Finding the biaxial strain in the (001) plane that gives SiGe4Sn3 (P-43m) the wanted volume per atom

We want the biaxial strain in the (001) plane at which SiGe4Sn3 (P-43m) has a volume per atom of 27.29 Å³, within 0.03 Å³. The calculations for this are done with PET-MAD-S 1.6 in UPET 0.3.1. The available settings are -0.8, 0, +0.8 and +1.6 %, and runs can only be done at these values.

We start at 0 % and get 26.85 Å³. So far the value is too low. Here some physics helps: stretching a crystal usually gives it more volume. Following that, we try +0.8 % and get 27.06 Å³. With a straight line through the two latest results, we expect the target near +1.68 %. The nearest setting we have is +1.6 %, and there we get 27.28 Å³. We have hit the target of 27.29 Å³ closely enough, so no more runs are needed. In total the search took three runs.